We looked for a crystal with a band gap of 0.829 eV, within 0.060 eV, among 11 crystals that contain cadmium. Each candidate was calculated in turn with PBEsol in GPAW. The atomic positions and cells had been relaxed with PBE before the present calculations were made. Before the search, the mean atomic mass of every candidate was available. These values are listed in the table that follows.

```json
[
  {"candidate": "CdHgS2 (C2)", "mean atomic mass (u)": 94.3},
  {"candidate": "HgCdTe2 (P-4m2)", "mean atomic mass (u)": 142.1},
  {"candidate": "MgZnCd8Se10 (Pm)", "mean atomic mass (u)": 88.9},
  {"candidate": "HgCdTe2 (P1)", "mean atomic mass (u)": 142.1},
  {"candidate": "Hf4AlCdC2 (P-6m2)", "mean atomic mass (u)": 109.7},
  {"candidate": "MgGa4CdO8 (F-43m)", "mean atomic mass (u)": 38.8},
  {"candidate": "MgCd3S4 (P-43m)", "mean atomic mass (u)": 61.2},
  {"candidate": "CdHg3Te2Se2 (Cmm2)", "mean atomic mass (u)": 140.9},
  {"candidate": "Ga2CdSe4 (I-4)", "mean atomic mass (u)": 81.1},
  {"candidate": "CdSn2O3 (Cm)", "mean atomic mass (u)": 66.3},
  {"candidate": "BaCd2P2 (P-3m1)", "mean atomic mass (u)": 84.8}
]
```

Among crystals that contain cadmium, a higher mean atomic mass had mostly gone with a smaller band gap in earlier results. The choice of candidates followed this trend. A first calculation, for MgCd3S4, gave a band gap of 1.418 eV. As the value was above the target, CdHgS2 was calculated next, having a higher mean atomic mass, 94.3 u. It gave 0.698 eV. A straight line through the two most recent results met the target at a mean atomic mass of about 88.3 u. Since MgZnCd8Se10 came nearest with 88.9 u, it was taken next and gave 0.519 eV. Against expectation, the result for MgZnCd8Se10 lay further from the target, showing that the mean atomic mass was not all that counted. Further candidates followed. Since the result was too low, the search moved to CdSn2O3, a crystal with a lower mean atomic mass of 66.3 u. Its value was 0.867 eV. With this, the crystal in question had been found, and the search concluded.